Tuning the mean nearest-neighbour distance of Na3VO4 (I-42m) by thickness of a film with (100) faces

For Na3VO4 (I-42m), the thickness of a film with (100) faces is sought at which the mean nearest-neighbour distance equals 1.903 Å within a tolerance of 0.001 Å. The mean nearest-neighbour distance is calculated with PBEsol using the unnamed plane-wave code. Calculations are available only at 5, 7.5, 10 and 12.5 Å.

The first run, at 12.5 Å, gives 1.906 Å. A value that is too high at the very edge of the range leaves only one direction open. Accordingly, 7.5 Å is tried next, with a result of 1.887 Å. The target lies between the results at 7.5 Å and 12.5 Å, so the next run is made at 10 Å, between the two. It gives 1.904 Å. This is within the tolerance of the target, and the search ends here.